### Target transverse strain of La2O3 (P-3m1): scan over strain along [11-20] under uniaxial stress

Calculations with MS1 in VASP 6.6.1 were used to find the strain along [11-20] under uniaxial stress giving La2O3 (P-3m1) a transverse strain of 0.8 %, within 0.1 %. Runs were possible only at the following settings: -3, -1.5, +1.5 and +3 %.

At +3 %, the first run gave -1.1 %. The value so far was too low. Since a crystal that is stretched in one direction usually shrinks across it, the next run used +1.5 %, which gave -0.6 %. A linear estimate from the last two runs put the target at about -2.7 %. The run was made at -3 %, the nearest available, and gave 1.5 %. A straight line through the last two runs reached the target at about -1.5 %. The nearest setting available, -1.5 %, gave 0.7 %. That met the target of 0.8 % within the tolerance, so the search stopped.